The question is at which share of Ir replaced by Co the volume per atom of Ga3Ir (P4_2/mnm) reaches 17.17 Å³, within 0.10 Å³. I approached it with MACE-MPA-0 calculations in MACE. Runs are possible at 0, 25, 50, 75 and 100 % and at no other settings.

At 50 %, the calculation gives 16.81 Å³.
Too low, but with only one run the direction is unknown. A run at 100 % gave 15.65 Å³.
A straight line through the last two runs reaches the target at about 34 %. The nearest available setting is 25 %, which gave 17.42 Å³.
This concludes the search without success. The results for 25 % and 50 % lie on either side of the target of 17.17 Å³, and no setting exists between them, but both miss the tolerance. Closest is 25 %, which gives 17.42 Å³. Linear interpolation puts the target at approximately 35 %.